The search covers 10 crystals that contain titanium, looking for a Debye temperature of 446.64 K within 10.00 K, and each candidate is calculated individually with PET-OMat-S in UPET 0.3.1.

Earlier calculations already give the mean nearest-neighbour distance for every candidate, as listed here:

| candidate | structure | mean nearest-neighbour distance (Å) |
|---|---|---|
| ZrTiW2Si4 | Pmm2 | 2.59 |
| Ti2V2PdSi3 | Pmmm | 2.58 |
| TiAlRu6 | Pmm2 | 2.63 |
| Ti4Ni7Ge6 | Im-3m | 2.48 |
| TiTaSi4 | F222 | 2.55 |
| TiTa2NbO8 | Pmmm | 2.01 |
| TiNbCo4 | Pmma | 2.48 |
| TiTaV2C4 | C2/m | 2.10 |
| Ti3Ge | Pm-3n | 2.60 |
| HfTiN2 | R3m | 2.04 |

The choice of candidates is guided by earlier results for crystals that contain titanium, in which a larger mean nearest-neighbour distance has mostly gone together with a lower Debye temperature. The first candidate is TiTaSi4, and its Debye temperature comes out at 569.62 K. The result is too high, so a crystal whose mean nearest-neighbour distance is larger comes next. That is TiAlRu6 (2.63 Å), which gives 319.39 K. Following a linear estimate based on the last two results, a mean nearest-neighbour distance near 2.59 Å should hit the target. Among the candidates left, ZrTiW2Si4 (2.59 Å) is nearest and gives 327.41 K. The value falls short, so the next choice is Ti2V2PdSi3, whose mean nearest-neighbour distance of 2.58 Å is smaller. Its result is 452.25 K. That matches the target of 446.64 K, and the search ends after four runs.